This brief looks for the share of In replaced by Al at which MgIn2S4 (spinel) has a density of 2.575 g/cm³, to within 0.070 g/cm³. The calculations use PBE and are run with VASP 6.6.1. For reference, the available settings are 0, 25, 50, 75 and 100 %, and no others.

At 0 %, the first calculation yields 3.935 g/cm³. A value above the target at the outermost setting leaves settings on one side only. The next, 50 %, yields 3.316 g/cm³. That was a step in the right direction, though too short. At 100 %, further along, the result is 2.558 g/cm³. This falls within the tolerance, so the search is complete. For reference, interpolating the results gives about 98.9 % as the setting for exactly 2.575 g/cm³.

For reference, the runs above are collected below in the order they were made.

```
share replaced (%)  density (g/cm³)
0                             3.935
50                            3.316
100                           2.558
```